Which of 9 crystals with the Heusler structure has a degree of spin polarisation near the Fermi level of 76.0 %, within 2.0 %? We calculate the degree of spin polarisation near the Fermi level with WC in GPAW, one candidate at a time. Geometry: relaxed with PBEsol before the calculations shown here.

We already have the mean atomic mass for all candidates. They are listed here.

```
candidate,mean atomic mass (u)
TiCo2Sn,71.1
VMn2Sn,69.9
FePd2Pt,115.9
FeOs2Sn,138.8
VCo2Sn,71.9
FeRu2Sn,94.2
HfCo2Sn,103.8
VNi2Sn,71.8
VFe2Sn,70.3
```

Among crystals with the Heusler structure, earlier results link mean atomic mass and degree of spin polarisation near the Fermi level: those with a higher mean atomic mass mostly have a lower degree of spin polarisation near the Fermi level. This helps us pick. For FePd2Pt, the first candidate, the degree of spin polarisation near the Fermi level is 19.2 %. The result is below the target. Next: a crystal with a lower mean atomic mass, namely VMn2Sn (69.9 u). Result: 81.9 %. A straight line through the last two results puts the target at a mean atomic mass of about 74.2 u. Of the remaining candidates, VCo2Sn comes nearest (71.9 u). It gives 59.2 %. Too low. We move to a lower mean atomic mass and pick VFe2Sn, whose mean atomic mass is 70.3 u. This gives 76.8 %. That matches the target. The search stops here.